The search covers 8 crystals of space group P2_1/c and stops at one whose minimum optical phonon frequency is 18 cm⁻¹, within 1 cm⁻¹. Calculations use r2SCAN+D3(BJ) in VASP, one candidate per run. Already known for every candidate is the mean atomic mass, listed here:

```
candidate,mean atomic mass (u)
H3SeC4,16.3
C5Br4,42.2
H4C5,7.1
CdH6C2,15.8
TeH3C4,22.3
H2C4SN,12.0
H3C4S,10.4
H2C3S2,14.6
```

The choice of candidate follows a trend from earlier results for crystals of space group P2_1/c: where the mean atomic mass is higher, the minimum optical phonon frequency is mostly lower. First calculated is H3C4S. Its minimum optical phonon frequency comes out as 37 cm⁻¹. With the value too high, TeH3C4 follows, with a higher mean atomic mass of 22.3 u. It yields 30 cm⁻¹. The result lies above the target. Next is C5Br4, whose mean atomic mass of 42.2 u is higher, and the calculation gives 18 cm⁻¹. The result is close enough to the target, and the search stops at this crystal.